Which of the crystals that contain zinc has the volume per atom we want?

There are 12 crystals that contain zinc to choose from, and the target is a volume per atom of 26.2 Å³, within 0.6 Å³. Each candidate gets its own PET-OMAD-S calculation in UPET 0.3.1.

The mean atomic mass of every candidate is already known and is listed below.

| candidate | structure | mean atomic mass (u) |
|---|---|---|
| Zn4Si2GeSnN8 | P1 | 38.8 |
| MgZn2HgO4 | P3m1 | 52.5 |
| Zn2BeS3 | P3m1 | 39.3 |
| K3ZnH5 | I4/mcm | 20.9 |
| CdZnS2 | P3m1 | 60.5 |
| Mg3ZnHg2Se6 | P3m1 | 84.4 |
| ZnCuS2 | C2/m | 48.3 |
| Zn2TeS | R3m | 72.6 |
| ZnCu2GeSe4 | I-4 | 72.6 |
| ZnSb2O6 | P4_2/mnm | 45.0 |
| CaZn2BiSb | Pmmm | 100.3 |
| ZnBeHgTe3 | Cm | 109.6 |

A useful pattern holds for crystals that contain zinc in earlier results: a higher mean atomic mass mostly comes with a larger volume per atom.

The search starts with ZnCuS2, which gives 16.1 Å³.

Below the target, then. Next in line is Mg3ZnHg2Se6, chosen for its higher mean atomic mass of 84.4 u, and it gives 26.4 Å³.

This is the crystal the search was looking for, found after two runs.